I search for the pressure that gives Sr2HfSnO6 (P4/m) a band gap of 5.583 eV (tolerance 0.030 eV), calculating with HSE06@PBE in GPAW 26.7.0. Structure relaxation was done earlier, with PBEsol. I can only run the calculations at 0, 4, 8 and 12 GPa.

At 0 GPa the first run gives 5.358 eV. Result of the first run too low, and that run used the extreme setting at its end of the range. So I can only move one way. 4 GPa gives 5.602 eV. That is inside the tolerance, and I need no further runs. Interpolated between the runs, the value would be exactly 5.583 eV at roughly 3.69 GPa.